At what share of N replaced by O does Si3Ge3N8 (P-6) reach a lattice parameter a of 7.889 Å, to within 0.002 Å? Calculations with PET-OMat-S in UPET answer this. We can run calculations at 0, 4.17, 6.25 and 12.5 % and at no other settings.

Starting at 6.25 %, the result is 7.900 Å.

Too high, then, and with one run there is no telling which direction helps. A run at 4.17 % follows and yields 7.892 Å.

Right direction, not far enough: the next run goes on to 0 % and gives 7.888 Å.

That is close enough to the target of 7.889 Å, and the search stops after three runs.